**Searching crystals of four elements for a given electronic permittivity**

Among 12 crystals of four elements, I looked for one with an electronic permittivity of 7.31, give or take 0.30. Each candidate was calculated separately with PBEsol in the unnamed code. Here is the band gap for each candidate, taken from earlier calculations:

```
candidate    structure  band gap (eV)
Al3Ga2InP6          Pm           1.35
Al2Ga2InP5        Imm2           1.32
Mg3Be2CdTe6         Cm           2.07
Mg2AlCuSe4       I-42m           1.37
HfZn2SiO6           R3           3.44
Ga4Te2Se3S          Cm           1.54
Al3Ga2AsP4         R3m           1.27
LiGeBO4            I-4           4.63
Ba3SrCaO5           Cm           2.26
RbKNb2O6           R3m           2.30
Ca4BrClF6           Pm           5.01
AlGaCu2O4         P2/m           1.44
```

For crystals of four elements, earlier results suggest that those with a larger band gap mostly have a lower electronic permittivity. That helps narrow down which candidate to try.

Ca4BrClF6 comes first, at 2.62. That's too low, so next is a crystal with a smaller band gap: RbKNb2O6, at 2.30 eV. It gives 5.44. That's below the target. Next is Al3Ga2AsP4, whose band gap is smaller at 1.27 eV, and it gives 9.53. Drawing a straight line through the previous two points, the target should be near a band gap of 1.83 eV. The nearest remaining candidate is Mg3Be2CdTe6, at 2.07 eV, which gives 6.77. The value falls short, so the search moves to a smaller band gap. Ga4Te2Se3S, with 1.54 eV, comes out at 7.26. This one meets the target of 7.31, so the search ends here after five runs.